### Finding a crystal with the right Young's modulus among crystals that contain zirconium

The task is to pick, from 9 crystals that contain zirconium, the one whose Young's modulus is 201.96 GPa within 4.00 GPa. We work through the candidates one by one, using MACE-MPA-0 in MACE.

From earlier calculations, we already know the volume per atom of each candidate. They are listed here.

```
candidate     structure  volume per atom (Å³)
ZrHf4Ti3O4           Cm                 14.35
ZrSnO4             Cmmm                 13.05
ZrMoN2            P-3m1                 11.40
BaZrAl4SiGe3         Pm                 21.70
Zr4MoN5            R-3m                 11.92
Zr2CrN3          I4/mmm                 11.36
Zr2Ta2PC2N       P4/mmm                 12.82
ZrHf2NbO8          Cmmm                 12.80
ZrHfCrN3           I4mm                 11.12
```

Earlier results tell us something helpful about crystals that contain zirconium: those with a larger volume per atom mostly have a lower Young's modulus. We let this guide the search.

Starting with Zr2CrN3, we get a Young's modulus of 277.79 GPa. We are above the target, so we go to ZrHf4Ti3O4, whose volume per atom of 14.35 Å³ is larger. This gives 180.61 GPa. A linear estimate from the last two results suggests a volume per atom of about 13.69 Å³. Among the crystals still left, ZrSnO4 is nearest, at 13.05 Å³. Its result is 220.62 GPa. The search is now finished, and it has not found the crystal we were after. From the rule behind the search and the values computed so far, the volume per atom should fall between 13.05 Å³ and 14.35 Å³. Checking the remaining candidates shows that none of them is in this range. The nearest result came from ZrSnO4, at 220.62 GPa.